In this example we had 12 crystals that contain tantalum and wanted to find one with a density of 13.953 g/cm³, within 0.200 g/cm³. We calculated the density with PBEsol in GPAW, one candidate at a time. Before starting, we collected the known mean atomic mass of each candidate in a table.

```
candidate                 mean atomic mass (u)
HfTaSi4 (Amm2)                           78.63
TiTaGe4 (F222)                           86.56
Ti2TaMoSi4 (Pmm2)                        60.62
HfTi2TaSi8 (Pm)                          56.65
TaSe4 (P4/mcc)                           99.37
TaNb3VN5 (Cm)                            58.06
ZrTaC2 (Pmmm)                            74.05
Ti7TaSi8 (Pmmm)                          46.29
KTaO3 (cubic perovskite)                 53.61
TaVO4 (I-4m2)                            49.31
TaRu2 (cubic Laves)                     127.70
Na2TaNbO6 (R3m)                          41.58
```

We used a trend seen in earlier results for crystals that contain tantalum: those with a higher mean atomic mass mostly had a higher density. This guided which candidate we picked.

The first candidate was TaVO4, and its density came out as 6.750 g/cm³. This was too low, so next we chose a crystal with a higher mean atomic mass: TaRu2, whose mean atomic mass is 127.70 u. It gave 14.046 g/cm³. The value lay within the tolerance, so this crystal was the one, and the search was complete after two runs.